Calculations with PBEsol in SIESTA 5.4.2 were performed for one candidate at a time, to identify which of 10 films with (010) faces has an ionisation energy of 6.219 eV within 0.200 eV. Prior to these calculations, the crystal structures were relaxed with PBE.

Values of the band gap from earlier calculations are collected below for all candidates.

| candidate | crystal structure | film | band gap (eV) |
|---|---|---|---|
| Sc2GaN3(010) | Immm | 6.8 Å | 0.94 |
| Sc2AlInN4(010) | C2/m | 7.9 Å | 0.63 |
| YInB2N4(010) | Cm | 7.2 Å | 1.13 |
| YSc2AlN4(010) | C2/m | 8.0 Å | 0.89 |
| Li2ZrO3(010) | C2/c | 13.6 Å | 2.79 |
| Ca4TeCI2(010) | C2/m | 10.4 Å | 0.72 |
| SiGeO4(010) | Cmmm | 9.3 Å | 1.70 |
| CaF2(010) | Pnma | 5.5 Å | 7.04 |
| Ag2GeS3(010) | Cmc2_1 | 10.6 Å | 1.01 |
| TaNbO5(010) | Cm | 7.7 Å | 2.31 |

Within films with (010) faces, earlier results link a larger band gap to a higher ionisation energy in most cases. The candidates were chosen on this basis.

The calculation for Ca4TeCI2(010), taken first, yields 2.474 eV. Since the value falls short of the target, TaNbO5(010) was taken next because of its larger band gap of 2.31 eV. The result is 6.318 eV. This crystal is the one sought, and the search ends after two runs.